This section searches 12 crystals that contain sulfur for one whose minimum direct gap equals 5.82 eV, allowing a deviation of 0.10 eV. Each candidate is calculated separately in GPAW with GLLB-SC. Structural relaxation had been carried out beforehand with LDA, and the resulting structures were used without further change.

The table below gives the mean atomic mass of the candidates, known before the search begins.

```
candidate   structure  mean atomic mass (u)
Ge2TeS             Cm                  76.2
FeS2             Pa-3                  40.0
Pb4Te2SeS        C2/m                 149.4
BaS         rock salt                  84.7
Cd8SeS7          P3m1                  75.2
ZnCd3S4            Cm                  66.4
PbS         rock salt                 119.6
Mg3Cd4HgS8         Pm                  61.2
K2S          P6_3/mmc                  36.8
Ag3SbS3           R3c                  77.4
ZnAg2GeS4         I-4                  60.2
Ge5Te4S            Cm                  90.6
```

The choice of candidates draws on earlier results for crystals that contain sulfur, which indicate that a higher mean atomic mass mostly goes together with a smaller minimum direct gap.

The search begins with BaS, for which the calculation gives 4.39 eV. This value is too low, so a crystal with a lower mean atomic mass is considered next: Mg3Cd4HgS8, whose mean atomic mass is 61.2 u. It gives 2.79 eV. With Mg3Cd4HgS8, the result diverged from the target in spite of the rule of thumb, which suggests that more than the mean atomic mass is involved. Since the result falls short of the target, the next candidate is chosen with a lower mean atomic mass. This is FeS2, with a mean atomic mass of 40.0 u, and its calculation yields 1.42 eV. The value obtained for FeS2 moved in the wrong direction, indicating that the mean atomic mass is not all that governs the result. To raise the result, a candidate with a lower mean atomic mass is selected, namely K2S (36.8 u). It yields 5.79 eV. This crystal is therefore the one that was sought, and the search ends after four runs.